Thickness of a film with (110) faces as a control parameter for the band gap of MgO (rock salt)

Calculations at the PBE+D3(BJ) level with CP2K were used to find the thickness of a film with (110) faces for which the band gap of MgO (rock salt) equals 2.12 eV to within 0.01 eV. The atomic positions and cell parameters had been optimized with PBEsol before these calculations were performed. The search is limited to the values 4.5, 10.4, 16.4 and 22.3 Å, at which calculations can be performed.

The search was started at 10.4 Å, where 2.03 eV was found. The first result is below the target, so a second point at 4.5 Å was calculated to find the direction of change. A value of 1.22 eV was obtained.

The result moved away from the target. A run at 16.4 Å, on the other side, gave 2.12 eV. This is within the tolerance, and the search was therefore ended.